**A search among crystals that contain zinc for a given minimum direct gap**

Among 13 crystals that contain zinc, one with a minimum direct gap of 1.71 eV (tolerance 0.08 eV) is sought. Candidates are calculated one after the other with rSCAN in VASP 6.6.1. Structural relaxation had been done separately, with r2SCAN, prior to the calculations reported here. To guide the choice, the table below gives the known mean atomic mass of every candidate.

```
candidate          mean atomic mass (u)
ZnCdO2 (Pmn2_1)                   52.45
HfZnCu2S4 (I-42m)                 62.40
Mg5Zn2S7 (Immm)                   34.05
CaZn6CdS8 (P-42m)                 50.08
Zn2GaIn3O8 (R-3m)                 48.07
Zn2HgTe2Se (P3m1)                110.92
ZnCdO2 (Cmmm)                     52.45
ZnCdGe4O10 (Amm2)                 39.27
ZnGeO2 (Cmmm)                     42.50
MgZr2ZnO6 (Cm)                    36.81
ZnSn2O3 (Cmm2)                    58.47
Zn5HgTe6 (Pm)                    107.76
Zn5HgSe6 (Pm)                     83.44
```

Earlier results for crystals that contain zinc show that those with a higher mean atomic mass mostly have a smaller minimum direct gap. This guides the choice of the next candidate.

The first candidate is Zn2HgTe2Se, and its minimum direct gap comes out as 0.45 eV. Since the value is too low, the next candidate is Zn5HgSe6, with a lower mean atomic mass of 83.44 u. Its result is 1.10 eV. From a linear estimate through the last two results, the target lies near a mean atomic mass of 57.65 u. The closest remaining candidate is ZnSn2O3, at 58.47 u, which gives 1.76 eV. The search is complete after three runs, with this crystal as the result.